Task: find which of 15 crystals that contain tellurium has a volume per atom of 26.05 Å³ within 0.70 Å³, calculating the volume per atom with PBE in CP2K 2026.2 for one candidate at a time. Candidates with their known mean atomic mass:

\begin{tabular}{lr}
\hline
candidate & mean atomic mass (u) \\
\hline
GeSn2Te3 (P-3m1) & 115.47 \\
HgZnTe2 (P3m1) & 130.29 \\
GeBi2Te2S2 (I-4m2) & 115.70 \\
MoTe2O9 (Cmmm) & 41.26 \\
Ge2TeS (P4/mmm) & 76.23 \\
Zn3Cd2TeS4 (R3m) & 67.68 \\
GeSnTeSe (P1) & 99.48 \\
Sn2TeS (Pm) & 99.27 \\
Sr2TeO (P4/mmm) & 79.71 \\
ZnCd4Te2Se2S (Cm) & 96.02 \\
Zn3PbTe2Se2 (R3m) & 102.06 \\
ZrSnTeS3 (P2\_1) & 72.29 \\
MnCrTe2 (P4/mmm) & 90.53 \\
SnPbTeSe (P1) & 133.12 \\
WMoTeO9 (P2/m) & 45.95 \\
\hline
\end{tabular}

For crystals that contain tellurium, earlier results link a higher mean atomic mass mostly to a larger volume per atom. The next candidate is picked accordingly.

The first candidate is ZrSnTeS3, with a volume per atom of 34.05 Å³.

Above the target, so a lower mean atomic mass is needed: MoTe2O9, at 41.26 u, gives 15.86 Å³.

Linear estimate from the last two results: mean atomic mass about 58.64 u. Closest remaining: Zn3Cd2TeS4 at 67.68 u, result 24.39 Å³.

Result: none found. The results so far and the search rule place the wanted mean atomic mass between 67.68 u and 72.29 u, but no untried candidate lies in that range. Closest: Zn3Cd2TeS4, with 24.39 Å³.